## Tuning the minimum direct gap of SiGe (Pmma) by thickness of a hydrogen-capped film with (001) faces

Goal: find the thickness of a hydrogen-capped film with (001) faces at which the minimum direct gap of SiGe (Pmma) reaches 0.72 eV, within 0.04 eV. Calculated with PBEsol in GPAW. Settings are limited to 5.5, 11.1, 16.6 and 22.2 Å. Other values cannot be run.

Run 1, at 22.2 Å, gives 0.59 eV. The value from the first run was too low. That run was already at an end of the available settings. So the search moves to the one side left. Next is 16.6 Å, with 0.70 eV. Close enough to 0.72 eV. Search done after two runs.